Using PBEsol in SIESTA, we seek the biaxial strain in the (0001) plane for which the minimum direct gap of Al3B3SbP2N3 (P31m) comes to 0.56 eV, allowing a tolerance of 0.01 eV. All structures had previously been relaxed with HSE06, a different method from the one used for the properties. Runs were possible at -0.75, 0, +0.75 and +1.5 % and at no other settings, which limits the question to these points.

The search opens with a run at +1.5 %, which gives 0.51 eV.

With the first run at a limit of the range and its value too low, the search could move in one direction only. It turned next to 0 %, and the result was 0.59 eV.

A straight line through the last two runs reaches the target at about +0.56 %. The nearest available setting is +0.75 %, which gives 0.56 eV.

The result falls within the tolerance, which ends the search after three runs.